Which pressure gives Sb4Te5Se (Cm) a lattice parameter b of 4.1660 Å, within 0.0040 Å? Calculations with r2SCAN+D3(BJ) in VASP will tell us. Before guessing, remember that the setting can only be 0, 1, 2, 3 and 4 GPa, because those are the runs we are able to do.

At 0 GPa, the first calculation comes out at 4.2058 Å. With the value too high, and given that pressure usually shortens the lattice parameters, the next setting to try is 1 GPa. It gives 4.1868 Å. A straight line through the last two runs hits the target at about 2.1 GPa. The nearest available setting is 2 GPa, and there we get 4.1673 Å. So we are within the tolerance of the target and can stop here.

Below is every run from the steps above, kept in the order they happened.

```
pressure (GPa)   b (Å)
0               4.2058
1               4.1868
2               4.1673
```